For AlPO4 (P3_121), the task is to tune the biaxial strain in the (0001) plane until the in-plane stress is 0.47 GPa, within 0.10 GPa. Each setting is calculated with PBEsol in VASP. The setup allows runs at -1.6, -0.8, +0.8 and +1.6 % only, and nothing in between.

The first run, at +1.6 %, gives 0.94 GPa. Our current value was too high. Physics helps here: more stretching needs more tensile stress. That fixes the side of the next setting, +0.8 %, and the run there gave 0.52 GPa. This result is inside the tolerance, so the search is complete.